## Finding the share of Si replaced by Sn that gives Si3Ge3N8 (P-6) a chosen density

Problem: find the share of Si replaced by Sn for which the calculated density of Si3Ge3N8 (P-6) lies within 0.1 g/cm³ of 4.4 g/cm³. Method: PBEsol, in the unnamed code. Only the following settings are available for runs: 0, 33.3, 66.7 and 100 %.

We begin at 33.3 % and obtain 4.8 g/cm³.

The value is above the target. With only one run we do not yet know the direction, so we try 0 % and obtain 4.3 g/cm³.

This result is close enough to the target of 4.4 g/cm³, and we stop here after two runs.